Using PBEsol in VASP, I looked for the strain along [100] under uniaxial stress that brings the density of HfTiSi4 (Amm2) to 6.266 g/cm³, to within 0.005 g/cm³. Keep in mind that we can run it at -1, 0, +1 and +2 %, and at no other setting.

At 0 %, the first calculation gave 6.281 g/cm³. Up to now the value is too high. It is known that stretching a crystal usually lowers its density. Following that, the search moves on to +2 %, where the result is 6.228 g/cm³. A linear estimate from the last two runs gives about +0.6 %. The next run was therefore at +1 %, the nearest available setting, with a result of 6.255 g/cm³. The two neighbouring settings 0 % and +1 % give results on either side of 6.266 g/cm³, and neither is within the tolerance. The better of them is +1 %, with 6.255 g/cm³. A straight line between the two results meets the target at about +0.6 %, which falls between the available settings.